## Reaching a target transverse strain in Al2CuIr (P6_3mc) by adjusting the strain along [1-100] under uniaxial stress

For Al2CuIr (P6_3mc), the aim is a transverse strain of −1.01 %, within 0.10 %. The strain along [1-100] under uniaxial stress is varied, and each setting is calculated with SevenNet-0 in SevenNet. No settings other than -2.4, -1.2, +1.2 and +2.4 % can be run.

The search begins at +1.2 %, which yields −0.48 %.

Because a crystal that is stretched in one direction usually shrinks across it, the search can respond to a value that is too high in a definite way. It continues with +2.4 %. That run gives −0.97 %. With this value the target is reached within the tolerance. The search is complete.